The task is to find, among 12 crystals of space group P3m1, a crystal whose band gap is 1.993 eV within 0.080 eV. Each candidate is computed in turn with HSE06@PBE in GPAW. These values were computed on structures relaxed beforehand with LDA. For every candidate, the mean atomic mass is known in advance:

```
candidate    mean atomic mass (u)
Al4InBN6                     26.5
Pb3TeSeS                    143.4
Al6As5P                      47.3
MgZn3O4                      35.6
MgZnSe2                      61.9
MgHgSe2                      95.7
B6Sb5P                       58.7
Ga3AsP2                      57.7
Mg4Te3Se                     69.9
MgCdSe2                      73.7
Zn8Te2Se3S3                  69.5
Cd2TeSe                     107.8
```

Earlier results for crystals of space group P3m1 show that those with a higher mean atomic mass mostly have a smaller band gap. This guides the choice of the next candidate.

1. Starting with B6Sb5P, the calculation gives a band gap of 1.063 eV.
2. To bring the value up, the next candidate has a lower mean atomic mass: MgZn3O4 (35.6 u). It returns 3.088 eV.
3. By a straight line through the two latest results, the target lies near a mean atomic mass of 48.1 u. Trying Al6As5P (47.3 u) gives 2.030 eV.

That result matches the target of 1.993 eV, and the search stops after three runs.